# Finding the thickness of a film with (10-10) faces that gives GaSb (wurtzite) the wanted band gap

We want to find the thickness of a film with (10-10) faces at which GaSb (wurtzite) has a band gap of 0.49 eV, within 0.04 eV. The runs are done with PBEsol in Quantum ESPRESSO. Keep in mind that calculations are available only at 3.7, 7.5, 11.2 and 14.9 Å, so the answer has to be one of these settings.

At 3.7 Å, the first calculation yields 1.18 eV. Result of the first run, at an extreme setting: too high. Settings on one side are therefore excluded, and 11.2 Å is run next. It gives 0.39 eV. The target lies between the results at 3.7 Å and 11.2 Å, so we try 7.5 Å, which lies between them. It gives 0.48 eV. That is close enough to the target of 0.49 eV, and the search ends after three runs.